This section identifies a crystal among 10 films that contain germanium whose ionisation energy equals 7.44 eV within 0.10 eV. Each candidate is calculated in turn with PBE+D3(BJ) in GPAW. A preceding relaxation with PBEsol provides the crystal structures used here. The following table collects the band gap of each candidate as obtained in earlier calculations.

| candidate | crystal structure | film | band gap (eV) |
|---|---|---|---|
| SiGe2Pb(11-20) | R3m | 4.2 Å | 0.36 |
| SiGeO4(010) | Cmmm | 9.2 Å | 2.07 |
| MgGeAs2(010) | Pna2_1 | 4.2 Å | 1.32 |
| SnGeSiC(11-20) | P3m1 | 3.7 Å | 0.76 |
| GeO2(110) | rutile | 12.5 Å | 1.38 |
| Cu2GeSe3(100) | Imm2 | 4.0 Å | 0.54 |
| Ge3Sn(11-20) | R3m | 4.2 Å, H-capped | 1.75 |
| GeSn(11-20) | wurtzite | 6.5 Å, H-capped | 1.75 |
| InAgGe2O6(11-20) | R-3 | 10.4 Å | 1.26 |
| Zn2GeO4(110) | I-42d | 12.6 Å | 2.06 |

Earlier results for films that contain germanium show that those with a larger band gap mostly have a higher ionisation energy, and this guides the choice of candidates.

1. The first candidate is SnGeSiC(11-20), whose ionisation energy comes out at 4.70 eV.
2. Since the result is too low, the next candidate has a larger band gap. Zn2GeO4(110) (2.06 eV) gives 7.47 eV.

The value matches the target of 7.44 eV within the tolerance, so this crystal ends the search after two runs.